The problem is to find the share of Si replaced by Sn at which the lattice parameter c of Si3Ge3N8 (Pm) reaches 8.013 Å, within 0.030 Å. Calculations with MACE-MPA-0 in MACE 0.3.16 are used to answer it. The search is restricted to the settings at which runs can be performed, namely 0, 33.3, 66.7 and 100 %.

The first run, at 66.7 %, gives 8.410 Å. This value is too high. One run alone cannot show which way to go, so we next calculate at 100 %, with the result 8.526 Å. Since the last step went the wrong way, we reverse direction and try 0 %. This gives 7.889 Å. A linear estimate from the last two results places the target near 19 %. We therefore run at 33.3 %, the nearest setting available, and obtain 7.996 Å. This lies within the tolerance of the target, and the search ends here after four runs.